We look for the biaxial strain in the (0001) plane at which LiScS2 (R-3m) has a density of 2.828 g/cm³. A deviation of up to 0.006 g/cm³ is accepted. Each run is a PBEsol calculation with the unnamed plane-wave code. The list of possible settings is fixed: -3, -2, -1 and 0 %. Runs at other settings are not possible.

Starting point: 0 %. This gives 2.788 g/cm³.
The search stands at a value that is too low. It is known that stretching a crystal usually lowers its density. Following that, the next setting is −2 %. It gives 2.869 g/cm³.
The last two runs suggest, by a straight line, a setting of about −1.0 %. The closest we can use is −1 %. It gives 2.828 g/cm³.
The target is met at −1 %, which gives 2.828 g/cm³. The search took three runs.

Below is a record of each run. The first row is the first run made.

```
strain (%)  density (g/cm³)
0                     2.788
−2                    2.869
−1                    2.828
```